This section shows how the biaxial strain in the (001) plane needed for a density of 12.01 g/cm³ in Ta2AsP (Imm2) can be found by calculation. We accept a deviation of 0.02 g/cm³ and use rSCAN in GPAW 26.7.0. In the present case, a calculation can be run at -3, -2, -1 and 0 % only.

Our starting point is 0 %, which gives 11.75 g/cm³.

The value so far is too low. We know that stretching a crystal usually lowers its density, so the next setting to try is -2 %. It gives 12.00 g/cm³.

This is within the tolerance of the target, so the search ends here after two runs.